Which of 10 crystals of two elements has a maximum lasting d-shell moment of 0.7 μB, within 0.1 μB? We calculate the maximum lasting d-shell moment one candidate at a time with PBEsol+DMFT in w2dynamics 1.1.5 on the bands of Quantum ESPRESSO 7.5. Structures were relaxed beforehand with r2SCAN. DMFT describes the paramagnet at 600 K.

From earlier calculations, the candidates have the following maximum instantaneous d-shell moments:

| candidate | max. instantaneous moment of a d shell (μB) |
|---|---|
| Ti3N (P6_322) | 1.6 |
| NbSi2 (Cmcm) | 1.7 |
| V2O5 (Pmmn) | 1.5 |
| FePd3 (Cu3Au type) | 3.1 |
| FeSe (rock salt) | 3.8 |
| IrMo3 (Pm-3n) | 1.8 |
| CuRh2 (I4/mmm) | 1.3 |
| Co3Si (P6_3/mmc) | 1.4 |
| Fe7Cu (Fm-3m) | 2.4 |
| Cr4Al3 (I4/mmm) | 2.2 |

Earlier results show that crystals of two elements with a larger maximum instantaneous d-shell moment mostly have a larger maximum lasting d-shell moment. The selection follows this trend.

Co3Si is tried first, with a maximum lasting d-shell moment of 0.3 μB.

The result falls short of the target. Next is Ti3N, with a larger maximum instantaneous d-shell moment of 1.6 μB, which yields 0.1 μB.

Contrary to the rule of thumb, Ti3N moved the result away from the target. The maximum instantaneous d-shell moment alone does not decide, and the search goes on. Since the value lies below the target, we turn to IrMo3, whose maximum instantaneous d-shell moment is larger at 1.8 μB. It gives 0.2 μB.

Too low. A larger maximum instantaneous d-shell moment is needed, so Cr4Al3 (maximum instantaneous d-shell moment 2.2 μB) is calculated, giving 0.7 μB.

This crystal fulfils the requirement, and the search is complete after four runs.